**Tuning the net spin moment per atom of CoIrMo6 (Pm-3) by share of Mo replaced by W**

We search for the share of Mo replaced by W that brings the net spin moment per atom of CoIrMo6 (Pm-3) to 0.216 μB. The tolerance is 0.005 μB. All runs use PBE in VASP 6.6.1. The runs are limited to 0, 33.3, 50, 83.3 and 100 %.

The search begins with a run at 0 %, which gives 0.237 μB. The first run at an extreme setting gave a value that was too high. This leaves settings on one side only. We therefore try 33.3 %. The result is 0.215 μB. This falls within the tolerance of the target value, 0.216 μB. The search ends after two runs. Interpolated, the point where the value equals 0.216 μB lies near 31.8 %.